# Search over share of N replaced by C for a chosen lattice parameter a of HfTi2Nb3N6 (C2/m)

I want to know at which share of N replaced by C the lattice parameter a of HfTi2Nb3N6 (C2/m) reaches 13.40 Å, within 0.01 Å. I answer this with PBEsol calculations in the unnamed code. The available runs cover 0, 16.7, 50, 83.3 and 100 % and nothing in between.

My first calculation is at 50 %. It gives 13.50 Å. Since the result is too high and one point gives no direction, I add a run at 100 %. It gives 13.63 Å. Drawing a straight line through the last two results puts the target at about 12 %. At 16.7 %, the nearest setting I can use, the result is 13.45 Å. The value moved toward the target but not enough, so I try 0 %, further along. It gives 13.40 Å. This lies close enough to the target of 13.40 Å, and I stopped after four runs.